Using PET-MAD-S 1.6 in UPET, we look for the biaxial strain in the (001) plane at which the maximum zone-centre phonon frequency without LO shift of SiGe3 (C2/m) comes to 493 cm⁻¹, with a tolerance of 2 cm⁻¹. For this question, the available settings are -3, -2, -1 and 0 %, and we cannot compute any values in between.

At 0 %, our first run yields 462 cm⁻¹. I start at one end of the range, and the result falls short. This leaves settings on one side only. With -2 %, the value becomes 483 cm⁻¹. A straight line through the last two runs reaches the target at about -3.0 %. The nearest available setting is -3 %, which gives 494 cm⁻¹. This lies within the tolerance of the target, so the search ends after three runs.